This section identifies which of 8 crystals that contain boron has a shear modulus of 44.66 GPa, within 2.00 GPa. The shear modulus is calculated for one candidate at a time with rVV10 in the unnamed code. The formation energy of every candidate is known from earlier calculations and is given in the following table.

| candidate | formation energy (eV/atom) |
|---|---|
| BN (wurtzite) | -1.21 |
| BP (P6_3/mmc) | -0.07 |
| B3P2N (Cmcm) | -0.34 |
| B3AsN2 (P6_3/mmc) | 0.43 |
| BN (R3m) | -1.32 |
| B6PN5 (R32) | -0.85 |
| BP (P-6m2) | -0.07 |
| BN (P-6m2) | -1.32 |

In earlier work on crystals that contain boron, crystals with a higher formation energy were mostly found to have a lower shear modulus. The search uses this tendency to select candidates.

B6PN5 is taken first and gives 70.56 GPa.

A result above the target calls for a crystal with a higher formation energy. The next candidate, B3P2N (-0.34 eV/atom), gives 53.56 GPa.

Since the result is too high, BP (P-6m2) is chosen next for its higher formation energy (-0.07 eV/atom). Its calculation yields 43.87 GPa.

With its result inside the tolerance, this crystal is the one sought, and no further candidates are examined.